Which biaxial strain in the (0001) plane brings Zn2Cd2SeS3 (P3m1) to the wanted volume per atom

At which biaxial strain in the (0001) plane does Zn2Cd2SeS3 (P3m1) reach a volume per atom of 22.91 Å³, within 0.03 Å³? I worked this out with r2SCAN+rVV10 calculations in the unnamed code. Only 0, +0.5, +1 and +1.5 % are available as settings for these runs.

First I tried 0 % and got 22.86 Å³.

With the current value too low, and given that stretching a crystal usually gives it more volume, the sensible next step was +1 %. It produced 23.14 Å³.

The target lies between the results at 0 % and +1 %, so I tried +0.5 %, which lies between them. It gave 23.00 Å³.

Neither of the adjacent settings 0 % and +0.5 % gets within the tolerance, although 22.91 Å³ lies between what they give. The best of them is 0 %, with 22.86 Å³. By linear interpolation the target would be reached at about +0.18 %, which is not one of the available settings.